The question is: what share of Si replaced by Ge brings the lattice parameter a of Si (diamond) to 5.56 Å, to within 0.01 Å? The calculations use Tersoff in LAMMPS 22 Jul 2025. Only the following settings can be used in a run: 0, 12.5, 50, 75 and 100 %.

The first setting tried is 50 %, which gives 5.54 Å.
The value is below the target. With only one run we cannot tell which way to move, so we try 12.5 %. The result is 5.46 Å.
The last step went the wrong way. The next run is on the other side, at 75 %. It gives 5.60 Å.
The search ends without a match. The target of 5.56 Å lies between the results for the neighbouring settings 50 % and 75 %, but neither result is within the tolerance. The closer of the two is 50 %, with 5.54 Å. A straight line between the two results reaches the target at about 58 %.